# Finding the biaxial strain in the (010) plane that gives GaInS3 (Cmc2_1) its target maximum zone-centre phonon frequency without LO shift

The question for GaInS3 (Cmc2_1) is at which biaxial strain in the (010) plane its maximum zone-centre phonon frequency without LO shift reaches 370 cm⁻¹, within 1 cm⁻¹. We answer it with PET-OMat-S+D3(BJ) calculations in UPET. Keep in mind that the calculations can only be done at -1.5, -0.75, 0, +0.75 and +1.5 %.

Our first run is at 0 %. It comes out at 377 cm⁻¹. That is too high, and one run does not show which way to move, so the second run goes at +1.5 %. It gives 366 cm⁻¹. From the last two runs, a linear estimate lands at about +0.95 %. The closest setting we can use is +0.75 %. Result: 372 cm⁻¹. This one does not converge on a setting. The target, 370 cm⁻¹, lies between what +0.75 % and +1.5 % give, and both are outside the tolerance. +0.75 % comes closest with 372 cm⁻¹. Linear interpolation suggests about +1.00 % would hit it.